Which of 9 crystals that contain molybdenum has a formation energy of -0.71 eV/atom, within 0.02 eV/atom? The formation energy is calculated with revPBE in GPAW 26.7.0, one candidate at a time. Earlier calculations provide the volume per atom of every candidate, listed below.

```json
[
  {"candidate": "MoGe2", "structure": "I4/mmm", "volume per atom (Å³)": 15.529},
  {"candidate": "MoSi2", "structure": "I4/mmm", "volume per atom (Å³)": 13.740},
  {"candidate": "ZrMoN2", "structure": "P-6m2", "volume per atom (Å³)": 11.088},
  {"candidate": "HfMoC", "structure": "P3m1", "volume per atom (Å³)": 14.400},
  {"candidate": "AgPtMo6", "structure": "Pm-3", "volume per atom (Å³)": 15.994},
  {"candidate": "Al2Mo", "structure": "I4/mmm", "volume per atom (Å³)": 15.663},
  {"candidate": "TiMoC", "structure": "P3m1", "volume per atom (Å³)": 12.784},
  {"candidate": "W2Mo", "structure": "I4/mmm", "volume per atom (Å³)": 16.133},
  {"candidate": "HfTaMo2", "structure": "P4/mmm", "volume per atom (Å³)": 17.859}
]
```

For crystals that contain molybdenum, earlier results link a larger volume per atom mostly to a higher formation energy. The search uses this to choose candidates. TiMoC comes first and gives -0.49 eV/atom. To bring the value down, ZrMoN2 with a smaller volume per atom (11.088 Å³) is calculated next: -0.70 eV/atom. The value falls inside the tolerance, so the search stops with this crystal.